Finding the biaxial strain in the (001) plane that gives NbWCN (Pm) a set volume per atom

At which biaxial strain in the (001) plane does the volume per atom of NbWCN (Pm) come to 12.82 Å³, within 0.01 Å³? We find out with PET-MAD-S 1.6 in UPET. The runs exist for -1.5, -1, -0.5 and 0 %, and for no other settings.

We begin with 0 %. This gives 12.87 Å³. Our current result is too high. Because stretching a crystal usually gives it more volume, we choose -1 % next. That run gives 12.78 Å³. Fit a straight line to the last two points. It predicts the target at about -0.56 %. At -0.5 %, the nearest setting, we obtain 12.82 Å³. We are within the tolerance now, and the search stops after three runs.

Each run from the steps above has one row in the table. The rows follow the order of the runs.

```
strain (%)	volume per atom (Å³)
0	12.87
-1	12.78
-0.5	12.82
```